The question considered here is at which biaxial strain in the (0001) plane the c-axis product of resistivity and mean free path of LuAuGe (P6_3mc) reaches 106.0 ×10⁻¹⁶ Ω m², to within 1.0 ×10⁻¹⁶ Ω m². It is answered by calculations with PBEsol in the unnamed plane-wave code. The available settings are restricted to 0, +1.5, +3 and +4.5 %, and no intermediate values can be computed.

The first run, at 0 %, gives 123.9 ×10⁻¹⁶ Ω m².

The search began at a setting at the edge of the range, where the value proved too high. This leaves settings on a single side, of which +1.5 % comes next. Its result is 116.5 ×10⁻¹⁶ Ω m².

Drawing a straight line through the two most recent results, one expects the target at roughly +3.6 %. At +3 %, the nearest setting to this, the value is 105.9 ×10⁻¹⁶ Ω m².

This value lies within the tolerance, so no further runs are needed.